Finding the pressure that gives TaAlO4 (Cmmm) its target minimum optical phonon frequency

We want the pressure at which the minimum optical phonon frequency of TaAlO4 (Cmmm) comes to 119.00 cm⁻¹, give or take 0.40 cm⁻¹. Calculations with PBEsol in Quantum ESPRESSO should tell us. The settings available for runs are 0, 3, 6 and 9 GPa, and only those.

First up is 9 GPa, giving 120.06 cm⁻¹. Too high at the very first setting, which was already at the edge of the range. So the search can only continue on one side, and 6 GPa is the next stop. It returns 118.87 cm⁻¹. That result is within the tolerance, which wraps up the search after two runs.